The task is to find the shear strain between [110] and [001] at which CaF2 (fluorite) has a mean nearest-neighbour distance of 2.3294 Å. A deviation of 0.0010 Å is allowed. Each run is a calculation with r2SCAN, done in the unnamed plane-wave code. A calculation is possible at 0, +1.12, +2.25 and +3.38 %, but at no other setting.

The first run is at 0 %. It gives 2.3552 Å. Since the first run sits at the end of the range and gives a value that is too high, only one direction is open. We try +2.25 %. This gives 2.3376 Å. Fit a straight line to the last two points. The target falls at about +3.3 %. So the next run is at +3.38 %. It gives 2.3290 Å. The result lies within the tolerance. We are done after three runs.